Goal: find the biaxial strain in its plane at which the film height of ZrTiTe2Se2 (single layer) reaches 3.385 Å, within 0.005 Å. Calculations with PBE in CP2K are used to answer this. Runs can be done at 0, +0.75, +1.5 and +3 % only.

A first run is made at +0.75 % and gives 3.363 Å.

The value lies below the target. Since one run cannot tell which direction helps, a second is made at +1.5 %, with 3.338 Å.

From the last two runs, a linear estimate gives roughly +0.09 %. The closest setting that can be run is 0 %, and it yields 3.386 Å.

That is within tolerance, so the search stops here.